Finding the biaxial strain in the (001) plane at which BaCaMg4As4 (P2/m) reaches a target mean nearest-neighbour distance

We look for the biaxial strain in the (001) plane that brings the mean nearest-neighbour distance of BaCaMg4As4 (P2/m) to 2.7474 Å (tolerance 0.0010 Å), using PBEsol in Quantum ESPRESSO 7.5. Runs are possible only at -2.4, -1.6, -0.8 and 0 %.

At 0 %, the first result is 2.7554 Å.

The current result is too high. It is known that stretching a crystal usually moves its atoms apart. This points to -1.6 %, which gives 2.7393 Å.

The linear estimate from the last two runs is about -0.80 %. We run at -0.8 %, the closest available setting, and get 2.7479 Å.

The value falls within the tolerance. No further run is needed.